The task was to find, among 11 crystals of space group P-6m2 that contain iodine, one whose elastic constant C11 was 96.95 GPa within 3.00 GPa. Candidates were calculated one at a time with PBEsol in VASP. The mean nearest-neighbour distance of each candidate was known from earlier calculations:

| candidate | mean nearest-neighbour distance (Å) |
|---|---|
| NaSr2AsI2 | 3.17 |
| RbSr2AsI2 | 3.32 |
| Fe2AsI | 2.42 |
| K3IBr2 | 3.34 |
| Tl3IBr2 | 3.31 |
| Cs2Mg2I3Br3 | 2.99 |
| ScCu2IN2 | 2.15 |
| In3IBr2 | 3.27 |
| Rb2Mg2I3Br3 | 2.98 |
| CsRbMg2I3Br3 | 2.99 |
| KSr2AsI2 | 3.28 |

Earlier results for crystals of space group P-6m2 that contain iodine showed that those with a larger mean nearest-neighbour distance mostly had a lower elastic constant C11, and this guided the choice.

First, NaSr2AsI2 was calculated and gave 45.15 GPa.

The value fell short of the target, so we moved to a smaller mean nearest-neighbour distance and took Rb2Mg2I3Br3 (2.98 Å), which gave 23.68 GPa.

Rb2Mg2I3Br3 did not follow the rule of thumb, and its result moved away from the target. The mean nearest-neighbour distance was clearly not all that mattered, and we kept going. To bring the value up, we picked Fe2AsI, with a smaller mean nearest-neighbour distance of 2.42 Å, and obtained 96.65 GPa.

This was the crystal being looked for, and the search ended there.